# Finding the share of Mg replaced by Zn at which MgO (rock salt) attains a chosen mean nearest-neighbour distance

Using vdW-DF-cx in SIESTA, I searched for the share of Mg replaced by Zn at which the calculated mean nearest-neighbour distance of MgO (rock salt) equals 2.1338 Å to within 0.0002 Å. Calculations can be carried out only at the following settings: 0, 25, 50, 75 and 100 %.

I started the search at 50 %, which gave 2.1342 Å. The result is too high, but one point cannot show the direction of change, so I added a run at 75 %. This gave 2.1416 Å. The last step moved the wrong way, so I next tried 25 %, on the other side, which gave 2.1337 Å. With this value inside the tolerance, I stopped the search after three runs in total. Between the computed settings, 2.1338 Å would be reached exactly at approximately 30.0 %.